# Finding a crystal with a chosen maximum gap near the Fermi level among barium-doped crystals

The maximum gap near the Fermi level of 17 barium-doped crystals is to be calculated with PBEsol in GPAW, one candidate at a time, until one meets 4.73 eV within 0.20 eV. The candidates and their changes in volume per atom, known from earlier calculations, are listed below.

```
candidate	crystal structure	defect	change in volume (%)
SrTiO3	cubic perovskite	Ba-doped, cell of 40 atoms	0.83
K3ZnH5	I4/mcm	Ba-doped, cell of 36 atoms	-0.18
Rb2SnBr6	Fm-3m	Ba-doped, cell of 36 atoms	-1.48
SrB4S7	Pmn2_1	Ba-doped, cell of 48 atoms	0.93
KLaO2	R-3m	Ba-doped, cell of 28 atoms	1.54
K4ZnP2	R-3m	Ba-doped, cell of 28 atoms	0.14
PbF2	fluorite	Ba-doped, cell of 24 atoms	1.75
RbMgH3	cubic perovskite	Ba-doped, cell of 40 atoms	2.09
RbI	CsCl type	Ba-doped, cell of 32 atoms	-0.31
KMgP	P4/nmm	Ba-doped, cell of 24 atoms	0.38
CsRbPtI6	F-43m	Ba-doped, cell of 36 atoms	-2.41
K2NaCl3	P-3m1	Ba-doped, cell of 24 atoms	5.41
CsKH2F4	I422	Ba-doped, cell of 32 atoms	7.13
Sr3CaSe4	Pm-3m	Ba-doped, cell of 32 atoms	1.35
K2NiO2	I4/mmm	Ba-doped, −1% biaxial strain in the (001) plane, cell of 25 atoms	0.02
Cs3RbF4	Pm-3m	Ba-doped, cell of 32 atoms	3.47
CsRbNaScF6	F-43m	Ba-doped, cell of 40 atoms	-1.45
```

Since earlier results for barium-doped crystals show a larger change in volume per atom mostly accompanying a larger maximum gap near the Fermi level, the search among them relied on this tendency.

We begin with Ba-doped KMgP, which gives 1.66 eV.

To raise the result, we choose a crystal with a larger change in volume per atom, Ba-doped K2NaCl3 at 5.41 %, which gives 4.72 eV.

Its value matches the target of 4.73 eV within the tolerance, so this crystal is the one the search was looking for.